At which biaxial strain in the (100) plane does the density of FeSbO4 (I-4m2) reach 5.419 g/cm³, within 0.009 g/cm³? r2SCAN calculations in the unnamed code answer this. No setting other than 0, +0.8, +1.6 and +2.4 % can be run.

At +0.8 %, the first run yields 5.351 g/cm³. The current value is too low, and stretching a crystal usually lowers its density. This points to 0 % as the next setting. It gives 5.415 g/cm³. The value falls within the tolerance, and no further runs are needed.